For SnS2 (single layer), the biaxial strain in its plane is varied until the electron affinity comes within 0.010 eV of 5.323 eV, with each setting calculated in VASP at the PBEsol level. Only the settings -2.4, -1.2, 0, +1.2 and +2.4 % are available for runs.

A first calculation at +1.2 % yields 5.267 eV.

Because a single run gives no indication of how the setting should be changed to raise the value, a second run is performed at +2.4 %. The result is 5.324 eV. The search therefore ends, the target of 5.323 eV having been reached within the tolerance after two runs.